# Share of C replaced by Ge required for a target maximum zone-centre vibration frequency in C (diamond)

The target is a maximum zone-centre vibration frequency of 246 cm⁻¹ for C (diamond), within 50 cm⁻¹, and the setting to be found is the share of C replaced by Ge. All runs use MACE-MPA-0 in MACE 0.3.16. Only the settings 0, 12.5, 50, 87.5 and 100 % can be used for the calculations.

A first run at 50 % gives 666 cm⁻¹. The result is too high. To see which way to move, a second run is made at 12.5 %, giving 1065 cm⁻¹. From the last two runs, a linear estimate places the target near 89 %. The run at 87.5 %, the nearest available setting, gives 410 cm⁻¹. The result moved toward the target but did not reach it. Continuing in the same direction, the run at 100 % gives 274 cm⁻¹. That result is close enough to 246 cm⁻¹, and the search stops.